This search looks for the thickness of a film with (010) faces that gives Al3GaSb3P (Cm) a mean nearest-neighbour distance of 2.5051 Å, allowing 0.0005 Å. All runs are done in UPET with PET-MAD-S 1.6. The available settings are restricted to 4.2, 6.3, 8.5 and 10.6 Å.

The first run, at 6.3 Å, gives 2.5004 Å.

Too low. A second run at 10.6 Å is needed to see which way the value moves. It gives 2.5051 Å. The result matches 2.5051 Å within the tolerance. The search ends here.